We look for the strain along a shortest lattice vector under uniaxial stress at which Mo2Se3S (single layer) has a band gap of 2.066 eV, within 0.005 eV, and run HSE06@PBE calculations in GPAW 26.7.0 to find it. Before these calculations, we relax all crystal structures with PBEsol. Runs exist only at the following settings: 0, +0.8, +1.6 and +3.2 %.

At 0 %, the first calculation yields 2.103 eV.

A value that is too high at the outermost setting leaves only one direction open. The search therefore tries +0.8 % next and obtains 2.090 eV.

A straight line through the last two runs reaches the target at about +2.28 %. The nearest available setting is +1.6 %, which gives 2.066 eV.

With this result inside the tolerance, the search is complete.

The table below lists every run described above, in the order we made them.

| strain (%) | band gap (eV) |
|---|---|
| 0 | 2.103 |
| 0.8 | 2.090 |
| 1.6 | 2.066 |